**Finding the share of Sc replaced by Zr for a target density in ScN (rock salt)**

We look for the share of Sc replaced by Zr at which ScN (rock salt) has a density of 7.19 g/cm³. A deviation of up to 0.10 g/cm³ is accepted. The calculations use MACE-MPA-0 in MACE. Runs can be carried out at 0, 12.5, 50, 75 and 100 % and at no other settings.

At 50 %, the first run gives 5.77 g/cm³. The first value lies below the target. One run cannot tell which way to move. A second run at 12.5 % gives 4.65 g/cm³.

A straight line through the two latest runs suggests about 98 %. The run is made at 100 %, the closest available setting. It gives 7.14 g/cm³. That meets the target of 7.19 g/cm³. No further runs are needed.